### Search over biaxial strain in the (001) plane for a target mean nearest-neighbour distance of HfNiSiGe (Pm)

For HfNiSiGe (Pm), the biaxial strain in the (001) plane is sought at which the mean nearest-neighbour distance equals 2.4744 Å to within 0.0008 Å. The runs were made in VASP with PBE. The runs are limited to -2.4, -1.2, 0, +1.2 and +2.4 %, and no other settings can be calculated.

A first run was made at 0 %, giving 2.4688 Å. The value obtained so far is too low. Since stretching a crystal usually moves its atoms apart, the next run is made with +2.4 %, which gives 2.4768 Å.

A linear estimate from the last two runs places the target near +1.7 %. The closest available setting is +1.2 %, where 2.4727 Å was obtained. The target of 2.4744 Å lies between the results for +1.2 % and +2.4 %, which are neighbouring settings, but neither result is within the tolerance. The closest result, 2.4727 Å, is obtained with +1.2 %. A straight line between the two results reaches the target at about +1.7 %.